Target: a minimum direct gap of 0.73 eV for NbAlAs2Br2 (single layer), within 0.01 eV. Variable: biaxial strain in its plane. Method: LDA in GPAW. The structures used here come from a prior relaxation with PBEsol. Only the settings -1.6, -0.8, 0, +0.8 and +1.6 % are accessible to the calculations.

Run 1 is made at −0.8 %. Result: 0.71 eV. Below target. To find the direction, the next run is made at −1.6 %, which gives 0.67 eV. Wrong direction. The next setting, +0.8 %, lies on the opposite side and yields 0.75 eV. A straight line through the two latest results gives about +0.20 %. The nearest setting that can be used is 0 %. It gives 0.73 eV. The result matches 0.73 eV within the tolerance. The search ends here.